### Target minimum direct gap for BN (P6_3/mmc): search over biaxial strain in the (0001) plane

For BN (P6_3/mmc), the biaxial strain in the (0001) plane giving a minimum direct gap of 3.41 eV within 0.01 eV is located by calculations with LDA in FLEUR MaX-R8.1. The geometries used here had been relaxed with rVV10. Calculations are available only at the following settings: -1, 0, +1 and +2 %.

The search starts at 0 %, with a result of 3.48 eV.

Being too high, and with the direction not yet known from one run, the result calls for a second run at +2 %. This gives 3.33 eV.

From a straight line through the two latest runs, the target lies at about +0.9 %. The nearest setting available is +1 %. It gives 3.41 eV.

This is within the tolerance, and the search was stopped after three runs.

The runs described above are given in the table below in chronological order.

<table>
<tr><th>strain (%)</th><th>minimum direct gap (eV)</th></tr>
<tr><td>0</td><td>3.48</td></tr>
<tr><td>2</td><td>3.33</td></tr>
<tr><td>1</td><td>3.41</td></tr>
</table>